Biaxial strain in the (010) plane needed for WMo3S8 (Pmm2) to reach a target band gap

At which biaxial strain in the (010) plane does the band gap of WMo3S8 (Pmm2) come to 1.019 eV, within 0.010 eV? r2SCAN+D3(BJ) calculations in VASP were used to find out. Only the settings -0.75, 0, +0.75 and +1.5 % were available for runs.

Run one was done at 0 % and gave 0.989 eV. The first value was below the target. A probe at +0.75 % was made next and yielded 0.873 eV. The value moved away from the target, so the direction was reversed. At -0.75 % the result was 1.018 eV. That value lay within the tolerance, and the search was closed.